### Finding the biaxial strain in the (001) plane that gives SiGe3Sn2N8 (C2) a target mean nearest-neighbour distance

We search for the biaxial strain in the (001) plane that brings the mean nearest-neighbour distance of SiGe3Sn2N8 (C2) to 1.8678 Å ± 0.0010 Å. All runs use PBE in VASP. Runs are possible only at 0, +1.2, +2.4 and +3.6 %.

First run: 0 %, giving 1.8520 Å.

The last result is too low, and stretching a crystal usually moves its atoms apart. The next setting is +1.2 %. It yields 1.8590 Å.

From a straight line through the last two points, the target lies at about +2.7 %. The run at +2.4 % gives 1.8652 Å.

The last step went the right way but not far enough. The next run is at +3.6 %. It gives 1.8702 Å.

Between +2.4 % and +3.6 % there is no further setting to try. Their results enclose 1.8678 Å, yet neither is within the tolerance. The closer one is +3.6 %, at 1.8702 Å. A linear estimate places the target near +3.0 %.